How the pressure controls the Fermi velocity of PtSe2 (CdI2 type)

The task is to find the pressure that brings the Fermi velocity of PtSe2 (CdI2 type) to 4.972 ×10⁵ m/s, within 0.010 ×10⁵ m/s. Each run is a calculation with LDA in GPAW 26.7.0. The structures used here come from an earlier relaxation with PBE+D3(BJ). Only the settings 0, 0.5, 1 and 2 GPa can be computed. Values between them are not available.

The first setting is 0 GPa. It gives 4.723 ×10⁵ m/s. The value from the first run is too low. That run used the outermost setting, so nothing lies further in that direction. We therefore turn to 1 GPa, and obtain 4.863 ×10⁵ m/s.

Drawing a straight line through the last two points, we expect the target near 1.78 GPa. The run at 2 GPa, the nearest setting, gives 4.978 ×10⁵ m/s. This lies within the tolerance of the target, so the search ends.